At which strain along [100] under uniaxial stress does the mean nearest-neighbour distance of Be3CdHgSe5 (Imm2) come to 2.349 Å, within 0.001 Å? Calculations with PBE in the unnamed plane-wave code answer this. Runs are available only at the following settings: -2.4, -1.2, 0, +1.2 and +2.4 %.

The search starts at 0 %, which gives 2.355 Å. Going to −1.2 % is the natural next step, because the value is too high and stretching a crystal usually moves its atoms apart. The run at −1.2 % gives 2.349 Å. That is within the tolerance of the target, so the search ends after two runs in total.